Among 14 crystals of four elements, the aim was a Young's modulus of 34.7 GPa to within 3.0 GPa. Each candidate was calculated in turn with PBE+D3(BJ) in VASP. Each candidate's mean nearest-neighbour distance, taken from earlier calculations, is given in the table.

```
candidate   structure  mean nearest-neighbour distance (Å)
GeSnSe2S2          Pm                                2.528
BiAsTe2Se         R3m                                2.922
Sb2S2IBr       Pmn2_1                                2.682
W2Mo2SeS7        P3m1                                2.414
MnPbI2Cl2        P2/m                                2.744
NbInP2Br2          Pm                                2.532
Ge2SnSe3S3       P31m                                2.509
Cs2GaTlF6       Fm-3m                                2.283
V2MoSiO10         P-4                                1.679
ReMoTe2S2        P3m1                                2.506
ZrHfSe3S         P3m1                                2.632
PtSnSeS3           Pm                                2.446
Zr3HfSe6S2         Pm                                2.612
ZrHfI2N2          R3m                                2.449
```

Among crystals of four elements, earlier results had shown that the Young's modulus was mostly lower where the mean nearest-neighbour distance was larger. We used this to pick candidates.

First, MnPbI2Cl2 was calculated and gave 23.3 GPa. The result was below the target, so Zr3HfSe6S2 came next, at a smaller mean nearest-neighbour distance of 2.612 Å. It gave 64.7 GPa. A linear estimate from the last two results gave a mean nearest-neighbour distance of about 2.708 Å. The closest remaining candidate was Sb2S2IBr (2.682 Å), which gave 33.0 GPa. It met the target of 34.7 GPa, so no further crystals were examined.